For CoN (zinc blende), we look for the biaxial strain in the (110) plane that gives a density of 6.508 g/cm³ within 0.008 g/cm³, using r2SCAN calculations in GPAW 26.7.0. We restrict the calculations to the settings -2, -1, 0, +1 and +2 %, since the setup admits no others.

Starting at 0 %, we find 6.429 g/cm³.

The current value is too low. Since stretching a crystal usually lowers its density, the search moves to -2 %, which gives 6.508 g/cm³.

This lies within the tolerance, and the search ends after two runs.